**Adjustment of biaxial strain in its plane to reach the required minimum direct gap of Mo2SeS3 (single layer)**

At which biaxial strain in its plane does the minimum direct gap of Mo2SeS3 (single layer) come to 1.553 eV, within 0.010 eV? PBE calculations in PySCF were used to find out. The geometries used were taken from prior relaxations with PBEsol. Runs were possible only at 0, +0.5, +1 and +2 %.

The starting point was 0 %. The result was 1.756 eV.

The initial setting was at one end of the range, and the result was too high. All remaining candidates lay on one side of it. The next run used +1 % and gave 1.655 eV.

The last two runs, joined by a straight line, indicated about +2.01 %. At +2 %, the closest available, the result was 1.548 eV.

This was within the tolerance, and the search ended after three runs.

A complete log of the runs, in order of execution, follows.

\begin{tabular}{lr}
\hline
strain (\%) & minimum direct gap (eV) \\
\hline
0 & 1.756 \\
1 & 1.655 \\
2 & 1.548 \\
\hline
\end{tabular}